At which biaxial strain in the (11-20) plane does the density of NbCu3Se3S (R3m) come to 4.88 g/cm³, within 0.01 g/cm³? I tried to answer this with PBE calculations in VASP 6.6.1. The settings available to me were limited to -1, 0, +1 and +2 %.

My first run, at 0 %, gives 5.01 g/cm³. So far the value was too high. It is well established that stretching a crystal usually lowers its density, so the next setting to try was +2 %, and it gave 4.87 g/cm³. This falls within the tolerance, and I stopped there. If I interpolate between my runs, the value should be exactly 4.88 g/cm³ near +1.86 %.